For SrHfAl2O6 (Imm2) I look for the biaxial strain in the (001) plane that brings the volume per atom to 10.65 Å³, give or take 0.02 Å³, using PBE in VASP. I can only run the calculations at -1.6, -0.8, 0, +0.8 and +1.6 %.

At 0 % the first run gives 10.60 Å³. Stretching a crystal usually gives it more volume. With the current value too low, that points me to +1.6 %, and the run there gives 10.85 Å³. The target lies between the results at 0 % and +1.6 %, so I run +0.8 % next, between the two. Result: 10.72 Å³. No setting reaches 10.65 Å³ within the tolerance. The neighbouring settings 0 % and +0.8 % give results on either side of it, but neither is close enough. The closest is 0 %, at 10.60 Å³. A straight line between the two results reaches 10.65 Å³ at about +0.33 %.